**Searching crystals of space group Cmmm for a target bulk modulus**

Target: a bulk modulus of 239.0 GPa, within 6.0 GPa, among 13 crystals of space group Cmmm. Candidates were calculated one by one with PET-OMat-S in UPET 0.3.1. The mean nearest-neighbour distance of each candidate is already known from earlier calculations:

\begin{tabular}{lr}
\hline
candidate & mean nearest-neighbour distance (Å) \\
\hline
TiCo2Mo & 2.6103 \\
NbV3C4 & 2.1031 \\
CoNiCu2 & 2.4799 \\
VMnO4 & 1.9341 \\
NbWMo2 & 2.7396 \\
ZrTaCo4Si4 & 2.3511 \\
TiCrN & 1.9784 \\
TiCoNi2Si8 & 2.3668 \\
BaEuAl8 & 2.8099 \\
HfW & 2.8460 \\
Ba2Pd5Pt5 & 2.8045 \\
Ti3MoN4 & 2.1153 \\
Hf4TiCrN6 & 2.1683 \\
\hline
\end{tabular}

The choice is guided by earlier results for crystals of space group Cmmm: in these, a larger mean nearest-neighbour distance usually comes with a lower bulk modulus. The search starts with NbV3C4, giving 270.8 GPa. The value is too high, so the next candidate, ZrTaCo4Si4, has a larger mean nearest-neighbour distance (2.3511 Å). It yields 188.4 GPa. Linearly, the target should lie at a mean nearest-neighbour distance of about 2.1988 Å. The nearest remaining crystal is Hf4TiCrN6 (2.1683 Å), which gives 244.9 GPa. This is the crystal sought, so the search ends here.